AlBP2 (P-4m2): reaching a set mean nearest-neighbour distance by adjusting pressure

This part concerns AlBP2 (P-4m2). Using PET-OMAD-S calculations in UPET, I search for the pressure at which its mean nearest-neighbour distance is 2.011 Å, give or take 0.005 Å. Runs are possible only at 0, 5, 10, 15 and 20 GPa, so the answer has to come from these settings.

I started at 0 GPa, which gives 2.108 Å. The value so far was too high. Since pressure usually brings the atoms closer together, I moved to 10 GPa, on the side this points to, and obtained 2.052 Å.

Drawing a straight line through the last two results, I estimate the target at roughly 17.3 GPa. I ran the closest available setting, 15 GPa, and got 2.029 Å. From a straight line through the two most recent points, the target should be near 18.9 GPa. Running at 20 GPa, the closest available setting, gives 2.009 Å. With that, the target of 2.011 Å is met within the tolerance, after four runs in total.